The task is to find, among 12 films with (110) faces, one with a minimum direct gap of 2.2 eV to within 0.1 eV. Candidates are calculated one by one with PBEsol in the unnamed plane-wave code.

The table below lists the mean nearest-neighbour distance for each candidate, taken from earlier calculations.

```
candidate         crystal structure                     film  mean nearest-neighbour distance (Å)
YTaO4(110)                     C2/c                   14.2 Å                                 1.96
AgCl(110)                 rock salt                    3.9 Å                                 2.53
ZrTiO4(110)                    C2/m                    7.4 Å                                 1.87
MgHgTe2(110)                  I-42d                   13.7 Å                                 2.76
MgO(110)                  rock salt                   22.3 Å                                 2.08
SnO2(110)                      Pbcn                    7.3 Å                                 2.01
CdTe(110)               zinc blende                   13.8 Å                                 2.77
Ca2Ge3O8(110)                  C2/m                   10.3 Å                                 1.89
Cd2TeSe(110)                      –   9 Å, Se at the surface                                 2.66
YPO4(110)                  I4_1/amd                    9.7 Å                                 1.67
Be5Sn5As4P6(110)                  –  10 Å, As at the surface                                 2.25
TiPdSi(110)            half-Heusler                   10.3 Å                                 2.46
```

For films with (110) faces, earlier calculations indicate that the minimum direct gap is mostly smaller where the mean nearest-neighbour distance is larger. The selection of candidates follows this trend.

Starting with ZrTiO4(110), one obtains 3.4 eV.

With the result above the target, MgO(110) follows, having a mean nearest-neighbour distance of 2.08 Å, which is larger. Its result is 2.2 eV.

With the target of 2.2 eV met within the tolerance, the search ends here, after two runs, with this crystal.